The task is to find the share of Sb replaced by P that brings the lattice parameter a of YSb (rock salt) to 4.009 Å within 0.020 Å. To this end, calculations were performed with MACE-MPA-0 in MACE. The available settings are limited to 0, 33.3, 66.7 and 100 %, and calculations at intermediate values are not possible.

The initial run was made at 33.3 % and produced 4.290 Å. The value exceeds the target, but from one run it cannot be told which way to go. A second calculation at 66.7 % was carried out for this reason and yielded 4.143 Å. A linear estimate from the last two results places the target at about 97 %. The run was made at 100 %, the closest setting available, and yielded 4.009 Å. This lies within the tolerance of the target, and the search is concluded after three runs.